Using PBEsol in VASP 6.6.1, we seek the biaxial strain in the (0001) plane for which the density of AlGa3In2As6 (P3m1) comes to 5.136 g/cm³, allowing a tolerance of 0.008 g/cm³. Only the settings -0.5, 0, +0.5 and +1 % were available for the calculations, and any answer must be drawn from them.

At +1 %, the initial run gives 5.085 g/cm³. The value so far was too low. Because stretching a crystal usually lowers its density, the next run used +0.5 %, which gave 5.121 g/cm³.

The previous step moved toward the target without reaching it, so we continue to -0.5 %, which yields 5.198 g/cm³. The target lies between the results at -0.5 % and +0.5 %, so the next run is at 0 %, between the two. It gives 5.159 g/cm³. No setting reached the target. The neighbouring settings 0 % and +0.5 % bracket 5.136 g/cm³, but neither result falls within the tolerance. The closer of the two is +0.5 %, at 5.121 g/cm³, and a straight line between the two results reaches the target at about +0.30 %.